We searched 12 crystals of three elements for one with a minimum direct gap of 2.970 eV, within 0.100 eV, computing the minimum direct gap of each candidate in turn with AM05 in VASP 6.6.1. For each candidate the volume per atom is already known from earlier calculations:

```
candidate         structure  volume per atom (Å³)
Pb2SeS               P4/mmm                 27.37
GaAl3N4               P-43m                 10.69
HfSiC2                  R3m                 12.93
NaHO                 P2_1/m                 10.88
PbTiO3     cubic perovskite                 12.03
SiGeO4                 P2_1                 15.53
AlAgS2                 P3m1                 17.92
ZrPdGe         half-Heusler                 18.79
Pb7Se3S4                R3m                 26.96
TiSiC2               P6_3mc                 11.53
Al4SbP3               P-43m                 22.51
Y2MgSe4              spinel                 27.66
```

Since crystals of three elements with a larger volume per atom have mostly shown a smaller minimum direct gap in earlier results, the candidates are chosen with this in mind.

A first calculation for Pb7Se3S4 yields a minimum direct gap of 0.267 eV. Too low, so a smaller volume per atom was needed next. PbTiO3, with a volume per atom of 12.03 Å³, yields 1.553 eV. The value is below the target, and the next candidate therefore has a smaller volume per atom. For GaAl3N4, with 10.69 Å³, the result is 3.335 eV. A straight line through the last two results puts the target at a volume per atom of about 10.96 Å³. Of the remaining candidates, NaHO (10.88 Å³) comes nearest, and it gives 2.998 eV. The target, 2.970 eV, is thus matched within the tolerance, and the search ends with this crystal after four runs.